For SrCeO3 (P3m1), which biaxial strain in the (0001) plane gives a static permittivity of 22.62, within 0.40? I find out by running PBE calculations in VASP 6.6.1. Keep in mind that the calculations cover just -4.5, -3, -1.5 and 0 %. Values in between were not computed.

I begin with 0 %, which yields 28.12.

Because the first setting was already the last one available in its direction, a value that is too high leaves me with one side to search. I pick -3 % and obtain 22.63. That is within the tolerance, which ends the search.